A target effective hole mass among crystals of space group I-4m2 that contain arsenic

The task is to find, among 11 crystals of space group I-4m2 that contain arsenic, a crystal whose effective hole mass is 0.12 mₑ to within 0.01 mₑ. I run PBEsol calculations in Quantum ESPRESSO for one candidate after another. Earlier calculations give the minimum direct gap of each candidate, listed in the table below.

```
candidate     minimum direct gap (eV)
Al3Ga2In2As7                      0.7
Ga3AsP2                           1.3
Al5As2P3                          1.5
Al2Ga3As5                         0.9
Al3Sb2As                          0.9
Al2GaAs3                          1.2
AlGa2As3                          0.8
Al2BAsP2                          0.7
HfCdAs2O8                         3.2
Al2InSb2As                        0.4
AlB2AsP2                          0.6
```

I choose the next candidate using a trend from earlier results: in crystals of space group I-4m2 that contain arsenic, a larger minimum direct gap mostly comes with a larger effective hole mass.

1. I start with Al2GaAs3, whose effective hole mass comes out as 0.18 mₑ.
2. The result lies above the target. Next I take Al2Ga3As5, with a smaller minimum direct gap of 0.9 eV, and obtain 0.14 mₑ.
3. Too high, so the next candidate should have a smaller minimum direct gap. I pick AlGa2As3, with 0.8 eV, which gives 0.12 mₑ.

With this crystal I have found the one with 0.12 mₑ, after three runs in all.